I looked for the pressure that brings the mean nearest-neighbour distance of InBSbAs (R3m) to 2.274 Å, within 0.001 Å, using PBEsol in Quantum ESPRESSO and trying one setting after another. Runs are possible only at 0, 1, 2 and 3 GPa, so that is the set of settings to choose from.

I started at 0 GPa and got 2.291 Å. Since the value was too high and pressure usually brings the atoms closer together, the sensible next step was 1 GPa. It gave 2.283 Å. A linear estimate from the last two runs gives roughly 2.1 GPa, and since 2 GPa is the nearest available setting, I ran that and obtained 2.275 Å. Since this lies within the tolerance, the search was complete after three runs.